Out of 14 crystals of three elements, we look for a crystal whose formation energy comes to -0.441 eV/atom, allowing 0.070 eV/atom. Its formation energy is computed candidate by candidate with PBEsol in VASP 6.6.1. The following table gives the known mean atomic mass of each candidate.

```
candidate  structure  mean atomic mass (u)
Y4AlN5          R-3m                  45.3
SnPb6Se7         R-3                 136.8
MgHgO2          R-3m                  64.2
CsBr2Cl       P4/mmm                  82.0
GaHgSe2         R-3m                 107.1
Zn3In2O6         R3m                  47.4
NbCrSi         P-62m                  57.7
BaCdPb2         Amm2                 166.0
HfMoO5        Pmn2_1                  50.6
LaIrP         I4_1md                 120.7
CaZn2O3           C2                  36.5
Ta3Mn3Sn2      P-6m2                 118.1
MgZnSe2       Pmc2_1                  61.9
GeCO4             P1                  24.8
```

Since earlier results for crystals of three elements show that a higher mean atomic mass mostly goes with a higher formation energy, the mean atomic mass of each candidate serves as a guide in choosing which one to try.

The search begins with Zn3In2O6, which yields -1.498 eV/atom. Since the value lies below the target, we turn to a crystal with a higher mean atomic mass, namely Ta3Mn3Sn2 with 118.1 u, and obtain 0.109 eV/atom. Drawing a straight line through the two latest results, we expect the target near a mean atomic mass of 93.9 u. The closest remaining candidate is CsBr2Cl (82.0 u), which yields -1.136 eV/atom. A straight line through the last two results puts the target at a mean atomic mass of about 102.2 u. Of the candidates left, GaHgSe2 comes nearest, at 107.1 u, and it gives -0.311 eV/atom. At this point the search comes to an end without finding the crystal it was after. Both the guiding rule and the earlier results indicate a mean atomic mass between 82.0 u and 107.1 u, but among the candidates not yet tried there is none whose mean atomic mass lies between these bounds. The closest of the computed values was that of GaHgSe2, namely -0.311 eV/atom.